# A search among films that contain selenium for a chosen ionisation energy

The question was which of 9 films that contain selenium had an ionisation energy of 4.96 eV, within 0.05 eV. The ionisation energy was calculated for one candidate at a time with PBE in GPAW with local orbitals. The table below lists the band gap of the candidates, as obtained in earlier calculations.

| candidate | crystal structure | film | band gap (eV) |
|---|---|---|---|
| Zn4Te2SeS(010) | Cm | 8.3 Å | 1.9 |
| Nb2Se3(010) | P2_1/m | 5.2 Å | 0.3 |
| HgCdSe2(11-20) | P3m1 | 6.6 Å | 1.4 |
| MgPbTeSe(11-20) | R3m | 8.5 Å | 1.6 |
| GeSnSe2(11-20) | R3m | 6.2 Å | 0.7 |
| SnPb3Te3Se(110) | P4/mmm | 9.7 Å | 0.3 |
| InSb3Te4Se2(010) | Cm | 8.4 Å | 1.1 |
| Ga2Se3(010) | – | 12 Å, Se at the surface | 1.3 |
| SnPb2SeS2(11-20) | P3m1 | 8.5 Å | 1.1 |

Earlier results for films that contain selenium showed that those with a larger band gap mostly had a higher ionisation energy, and this guided the choice of candidates.

Starting with Zn4Te2SeS(010), the ionisation energy was found to be 5.52 eV. As the result lay above the target, Ga2Se3(010) was taken next for its smaller band gap of 1.3 eV, and it gave 5.18 eV. The result was too high. A candidate with a smaller band gap was therefore chosen, InSb3Te4Se2(010) at 1.1 eV, and it gave 4.94 eV. It was thus the crystal the search had aimed at, and no further candidates were examined.